Calculations with PBE in Quantum ESPRESSO 7.5 are performed on one candidate at a time to find which of 13 crystals of four elements has a minimum direct gap of 2.51 eV, within 0.10 eV.

Values of the formation energy are available from earlier calculations for all candidates and are collected in the table below.

| candidate | formation energy (eV/atom) |
|---|---|
| NaLiTa2O4 (P-3m1) | -2.269 |
| Li2Zn2AsP (R3m) | -0.538 |
| LaY2ScO6 (Cm) | -3.424 |
| Hf2TiSnO8 (P-42m) | -2.864 |
| Y2ZrZnO6 (P2_1/c) | -3.053 |
| La3Si2N3O4 (Immm) | -2.169 |
| Ba3Ti2SnO9 (Pmm2) | -2.781 |
| LaYAl2O6 (P-3m1) | -3.119 |
| Mg2HfGeO6 (R3) | -2.604 |
| YScAl2O6 (R3) | -3.180 |
| Zr3Ti2Pb5O15 (R3m) | -2.401 |
| GaCuW2O8 (P2) | -1.795 |
| Y2Si3As4O3 (P-42_1m) | -1.356 |

Among crystals of four elements, a higher formation energy has been found in earlier results to go mostly with a smaller minimum direct gap, and the selection was guided accordingly.

For LaY2ScO6, the first crystal calculated, the minimum direct gap comes out as 3.44 eV. The result lies above the target. Accordingly, Ba3Ti2SnO9, whose formation energy of -2.781 eV/atom is higher, is calculated next and gives 2.49 eV. This crystal meets the target within the tolerance and is thus the one being looked for.